## Searching among crystals that contain mercury for a wanted Debye temperature

Target: a Debye temperature of 139.07 K, with a tolerance of 2.00 K. Candidates: 10 crystals that contain mercury. Each is calculated in turn with PBEsol in VASP.

The table below gives the known mean atomic mass of every candidate.

| candidate | mean atomic mass (u) |
|---|---|
| MgHg3Se2S2 (R3m) | 106.02 |
| MgHgTeSe (Pmm2) | 107.87 |
| GaAuHg2Te4 (I-4) | 147.28 |
| MgBeHg2Te4 (P3m1) | 118.11 |
| Cd3HgSe4 (P-43m) | 106.71 |
| MgHg2Te2S (P3m1) | 118.79 |
| Mg2HgSeS2 (P3m1) | 65.38 |
| Cd3HgS4 (Cm) | 83.26 |
| Hg3Te2S (I-4m2) | 148.17 |
| GaAgHg2Se4 (I-42m) | 111.83 |

Earlier results for crystals that contain mercury show that those with a higher mean atomic mass mostly have a lower Debye temperature. We use this to guide the choice.

We start with MgHgTeSe. Its Debye temperature comes out as 161.57 K.

The value is above the target. A higher mean atomic mass is therefore sought, and MgHg2Te2S (118.79 u) is calculated next, giving 152.30 K.

That result is too high, so a crystal with a higher mean atomic mass comes next: GaAuHg2Te4, whose mean atomic mass is 147.28 u. It gives 154.26 K.

The result for GaAuHg2Te4 moved away from the target, against the rule of thumb, so the mean atomic mass is not all that counts. The search goes on. Since the value is too high, the next candidate has a higher mean atomic mass. That is Hg3Te2S, with 148.17 u. Its result is 139.24 K.

The result is close enough to 139.07 K, so we have found the crystal we were after.